**Selecting among crystals that contain chlorine by minimum direct gap**

Which of 11 crystals that contain chlorine has a minimum direct gap of 0.72 eV, within 0.10 eV? The candidates were calculated one at a time with PBE+D3 in GPAW to answer this. Before these calculations, all structures were relaxed with PBEsol. For every candidate, the table below gives the mean atomic mass, which was known beforehand.

| candidate | mean atomic mass (u) |
|---|---|
| LiCl (rock salt) | 21 |
| Na5Br2Cl3 (C2/m) | 38 |
| Cs2Sn2Br3Cl3 (P4mm) | 85 |
| ZnCl2 (I-42d) | 45 |
| Cd2H2BrClO2 (P3m1) | 47 |
| Mg4PNCl2 (I-4m2) | 27 |
| KZn2BCl2O3 (R32) | 33 |
| BiCl3 (ReO3 type) | 79 |
| CsPbCl3 (cubic perovskite) | 89 |
| Ca2SbCl (P3m1) | 59 |
| Ca3PCl3 (Pm-3m) | 37 |

For crystals that contain chlorine, previous results indicate that the minimum direct gap is mostly smaller when the mean atomic mass is higher, and the search made use of this.

For KZn2BCl2O3, the first candidate, the calculated minimum direct gap is 4.27 eV. The value is too high, which points to a crystal with a higher mean atomic mass, and BiCl3, whose mean atomic mass is 79 u, yields 1.09 eV. The two most recent results, joined by a straight line, point to a mean atomic mass near 84 u, and Cs2Sn2Br3Cl3, with 85 u the closest of those left, gives 0.76 eV. That matches 0.72 eV within the tolerance, so this crystal is the one being looked for.